Finding the biaxial strain in the (100) plane at which Na4CuAuP2 (C2/m) reaches a given density

Runs with SevenNet-0 in SevenNet were made to find the biaxial strain in the (100) plane at which Na4CuAuP2 (C2/m) had a density of 4.19 g/cm³, within 0.01 g/cm³. Calculations could be carried out only at -1.5, 0, +1.5 and +3 %.

At 0 %, the first run gave 4.12 g/cm³.

At this point the result was too low. It is known that stretching a crystal usually lowers its density. The search therefore moved to -1.5 %, which gave 4.19 g/cm³.

The tolerance was met at this point, and the search ended.